Calculations with RPBE+D4 in the unnamed plane-wave code are used to identify which of 11 crystals that contain nitrogen reaches a density of 7.2 g/cm³, within 0.5 g/cm³. The candidates are treated one at a time. For each candidate, the mean atomic mass is available in advance, as shown here.

| candidate | structure | mean atomic mass (u) |
|---|---|---|
| TaN | NiAs type | 97 |
| Nb2N | P-3m1 | 67 |
| ZrN | rock salt | 53 |
| Ta2N | CdI2 type | 125 |
| TaN | rock salt | 97 |
| GaN | rock salt | 42 |
| VN | rock salt | 32 |
| BN | zinc blende | 12 |
| AlN | zinc blende | 20 |
| GaN | zinc blende | 42 |
| AlN | rock salt | 20 |

Previous results for crystals that contain nitrogen reveal that the mean atomic mass and the density tend to rise together, those with a higher mean atomic mass mostly having a higher density. This helps to narrow the search.

Calculated first, BN has a density of 3.5 g/cm³. Since the value is too low, the next candidate should have a higher mean atomic mass. GaN (rock salt), with 42 u, gives 7.5 g/cm³. This crystal is therefore the one sought, and the search ends here.